The question addressed is at which strain along [1-100] under uniaxial stress the band gap of AlInO3 (R3c) comes to 4.051 eV, within 0.004 eV. It is answered with HSE06@PBE calculations in GPAW. Structural relaxation had been carried out separately, with PBEsol, prior to these calculations. Runs are possible only at the following settings: -0.75, 0, +0.75 and +1.5 %.

At 0 %, a value of 4.037 eV is obtained in the first run. The value lies below the target. To establish the direction, a further run is made at −0.75 %, which gives 4.051 eV. This is within the tolerance, and the search ends after two runs.